Finding the biaxial strain in the (0001) plane that gives ZrHf2CN (R3m) a chosen density

This section determines the biaxial strain in the (0001) plane that brings the density of ZrHf2CN (R3m) to 11.11 g/cm³ within 0.01 g/cm³. The calculations use PBEsol in Quantum ESPRESSO 7.5. The calculations cover only the settings -1.5, -1, -0.5 and 0 %.

We start the search at 0 %, which gives 10.95 g/cm³. So far the value is too low. Given that stretching a crystal usually lowers its density, the search turns to −1 %, where the calculation yields 11.11 g/cm³. With this value inside the tolerance, the search stops. It takes two runs in all.